### Candidates among crystals that contain selenium for a specified band gap

Using LDA in GPAW 26.7.0, I calculate the band gap of one candidate at a time, looking among 8 crystals that contain selenium for a value of 0.802 eV within 0.090 eV. The crystal structures were relaxed beforehand with PBEsol. For guidance, here is the mean atomic mass of each candidate, known beforehand.

```
candidate    structure  mean atomic mass (u)
ZnAl2Se4           I-4                    62
TaCu3Se3S          R3m                    80
Mg6TeSeS4           P3                    40
Ba2SrSeO6          R-3                    54
Sn2Pb3Te4Se         Cm                   145
TiSe              Pnma                    63
Mg2Cd2SeS3        Amm2                    56
MgSc4ZnSe8       F-43m                    64
```

I rely on a trend from earlier results for crystals that contain selenium: those whose mean atomic mass is higher mostly have a band gap that is smaller.

1. The search begins with Ba2SrSeO6, with a band gap of 2.577 eV.
2. Above the target, so the next candidate should have a higher mean atomic mass. TaCu3Se3S, at 80 u, gives 1.541 eV.
3. That is too high, so I turn to a crystal with a higher mean atomic mass: Sn2Pb3Te4Se, at 145 u. It gives 0.240 eV.

Outcome: no match. By my results and the rule guiding the search, the wanted mean atomic mass lies between 80 u and 145 u. None of the candidates I have not yet tried falls inside those bounds. The closest was Sn2Pb3Te4Se, at 0.240 eV.